We calculate the pressure of Pb (fcc) with r2SCAN+D4 in the unnamed code at several values of the volume per atom until it equals 4.1 GPa within 0.3 GPa. Only the settings 28.503, 29.11, 29.716, 30.323 and 31.535 Å³ are available for runs.

First, at 29.716 Å³, the result is 1.5 GPa. The current value is too low. As a smaller volume means a higher pressure, 29.11 Å³ is the setting to try next. It gives 2.7 GPa. A straight line through the last two runs reaches the target near 28.40 Å³. The nearest available setting, 28.503 Å³, gives 4.0 GPa. This lies within the tolerance. Done after three runs.